This section determines the biaxial strain in the (0001) plane for which the density of WN (WC type) is 15.6 g/cm³ within 0.1 g/cm³. All runs use PBEsol in VASP. Runs are available at -3, -1.5, 0, +1.5 and +3 % and at no intermediate or further settings.

The first calculation is done at 0 % and gives 16.3 g/cm³. Because stretching a crystal usually lowers its density, a value that is too high indicates which side to search. The next setting was +3 %, and the result was 15.7 g/cm³. The result is within the tolerance, which ends the search. In total, two runs were needed.